## Ta2Nb4C3 (P-3m1): density against strain along [1-100] under uniaxial stress

Search over strain along [1-100] under uniaxial stress for Ta2Nb4C3 (P-3m1). Goal: density = 10.10 g/cm³ within 0.01 g/cm³. Runs: rev-vdW-DF2, CP2K 2026.2. Runs are available only at -0.75, 0, +0.75 and +1.5 %.

First run at −0.75 % gives 10.13 g/cm³. Value so far is too high. Since stretching a crystal usually lowers its density, the next setting is 0 %, which gives 10.10 g/cm³. That meets the tolerance. No further runs needed.